Among 12 crystals that contain titanium, one with a formation energy of −2.745 eV/atom ± 0.100 eV/atom is to be found. PBE calculations in VASP are made for one candidate at a time.

From earlier calculations, the following values of mean nearest-neighbour distance are available for the candidates:

| candidate | mean nearest-neighbour distance (Å) |
|---|---|
| ZrTi2Pb3O9 (P-3m1) | 2.11 |
| TiVSnC (P3m1) | 2.14 |
| TiPt (CsCl type) | 2.75 |
| HfTiCN (Cm) | 2.18 |
| Sr2TiPbO6 (I4/m) | 2.12 |
| Ti4Nb2C3N3 (Pm) | 2.15 |
| SrHfTi2O6 (P4/mmm) | 2.08 |
| TiNbAl10 (P312) | 2.80 |
| TiMoP2 (Imm2) | 2.47 |
| Ba2TiMoO6 (Fm-3m) | 2.19 |
| HfTi2VS8 (P2) | 2.32 |
| Ti2Ta2CN3 (Pmm2) | 2.15 |

The candidates were chosen with the help of a trend seen in earlier results for crystals that contain titanium: where the mean nearest-neighbour distance is larger, the formation energy is mostly higher as well. A first calculation for Ti2Ta2CN3 yields −1.242 eV/atom. Since the value is too high, a smaller mean nearest-neighbour distance is looked for. SrHfTi2O6 (2.08 Å) is chosen and gives −2.715 eV/atom. This crystal is therefore the one that was sought, and the search ends after two runs.